# Finding the thickness of a film with (11-20) faces that gives Cs2TiBr3Cl3 (R3m) its wanted mean nearest-neighbour distance

Calculations with PBEsol in the unnamed code tell us at which thickness of a film with (11-20) faces the mean nearest-neighbour distance of Cs2TiBr3Cl3 (R3m) equals 2.630 Å within 0.002 Å. Only the settings 3.7, 7.4, 11.1 and 14.8 Å are available for a run, and the search stays within them.

The first run, at 11.1 Å, gives 2.660 Å. Too high, and with only one run we cannot yet choose a direction. At 3.7 Å, the second run yields 2.630 Å. With this value inside the tolerance, no further run is needed.